This page tracks a search: what pressure brings the volume per atom of HfSnO4 (R-3m) to 10.71 Å³, to within 0.01 Å³? The calculations use PET-MAD-S 1.6 in UPET. We can run the calculations only at 0, 2.5, 5 and 7.5 GPa.

We begin with 0 GPa, which gives 10.81 Å³.

With the value too high, we turn to 5 GPa, because pressure lowers the volume per atom. This run gives 10.61 Å³.

A straight line through the last two points meets the target at roughly 2.5 GPa. At 2.5 GPa, the nearest setting, we get 10.71 Å³.

This lies within the tolerance, so the search stops here after three runs.

All runs from this page appear in the following table in the order in which they were made.

| pressure (GPa) | volume per atom (Å³) |
|---|---|
| 0 | 10.81 |
| 5 | 10.61 |
| 2.5 | 10.71 |